Calculations with WC in GPAW were used to determine at which biaxial strain in the (110) plane the volume per atom of Ge (diamond) comes to 23.8 Å³, within 0.1 Å³. Runs are available at -1.5, 0, +1.5 and +3 % and at no other settings, which means the setting in question can only be one of these.

At 0 %, the first value obtained is 23.0 Å³. It is known that stretching a crystal usually gives it more volume. With the current value too low, this pointed the search toward +3 %, and the run there gave 24.0 Å³. With the target enclosed by the runs at 0 % and +3 %, the calculation is repeated at +1.5 %, in between, yielding 23.5 Å³. The settings +1.5 % and +3 % sit next to each other and their results enclose 23.8 Å³, but both fall outside the tolerance. Of the two, +3 % comes closest, at 24.0 Å³. A straight line drawn between the results meets the target at roughly +2.4 %.